We want to find the isotropic strain at which WSe2 (rutile) has a shortest interatomic distance of 2.374 Å, within 0.006 Å. The runs are done with r2SCAN, using the unnamed code. We should keep in mind that runs can only be made at the following settings: -3.97, -1.04, -0.31 and 0 %.

A first run at 0 % yields 2.497 Å.
The value so far is too high. Since stretching the lattice lengthens the bonds, the next setting should lie on the side this indicates, and so we take -1.04 %, which gives 2.462 Å.
The straight line through the two most recent results crosses the target close to -3.65 %. So we run at -3.97 %, the nearest setting, and get 2.372 Å.
That lies within the tolerance of the target, so the search ends here.